Which of 10 crystals of space group C2/m that contain phosphorus has a bulk modulus of 143.89 GPa, to within 5.00 GPa? To answer this, candidates are calculated one after another with PET-OMat-S in UPET 0.3.1.

For each candidate, the formation energy is available from earlier calculations. The values are as follows.

\begin{tabular}{lr}
\hline
candidate & formation energy (eV/atom) \\
\hline
TaNb2P3 & -0.581 \\
Ru3OsP8 & -0.597 \\
TaAsP & -0.515 \\
Au2As2P & -0.012 \\
TaNb3P4 & -0.572 \\
Ni3P2Cl2 & -0.430 \\
Na2TaNbP4 & -0.502 \\
Na7Ag2P3 & -0.229 \\
Mg6SbAsP2 & -0.419 \\
Mg6Sb2AsP & -0.357 \\
\hline
\end{tabular}

For crystals of space group C2/m that contain phosphorus, earlier results indicate that the bulk modulus is mostly lower where the formation energy is higher. This trend is used to choose the next candidate. Starting with Mg6Sb2AsP, one obtains a bulk modulus of 43.64 GPa. The value is below the target. A lower formation energy is therefore sought, and Ru3OsP8 (-0.597 eV/atom) is calculated next, giving 192.76 GPa. A straight line through the last two results puts the target at a formation energy of about -0.518 eV/atom. Of the remaining candidates, TaAsP comes closest, at -0.515 eV/atom, and gives 129.37 GPa. As the result falls short of the target, the next candidate should have a lower formation energy. TaNb3P4, at -0.572 eV/atom, is chosen and yields 165.69 GPa. The screening stops here without a result. Taken together, the computed values and the selection rule indicate a formation energy between -0.572 eV/atom and -0.515 eV/atom for the wanted crystal, and none of the candidates still untried lies in that range. The value closest to the target of 143.89 GPa was 129.37 GPa, obtained for TaAsP.